For C (diamond), the strain along [111] under uniaxial stress is changed until the transverse speed of sound is 12.286 km/s, within 0.010 km/s. All runs are done with PBEsol in Quantum ESPRESSO. Only the values -2.4, -1.2, 0, +1.2 and +2.4 % can be sampled in the calculations.

A first run at -1.2 % yields 12.249 km/s.
The result is below the target. A single run cannot show the direction, so the next run is at 0 %. It gives 12.201 km/s.
A linear estimate from the last two runs puts the target near -2.1 %. The closest setting is -2.4 %. It gives 12.289 km/s.
This value is close enough to the target. The search is complete after three runs.

The runs are collected in the table that follows, in the order they were carried out.

| strain (%) | transverse speed of sound (km/s) |
|---|---|
| -1.2 | 12.249 |
| 0 | 12.201 |
| -2.4 | 12.289 |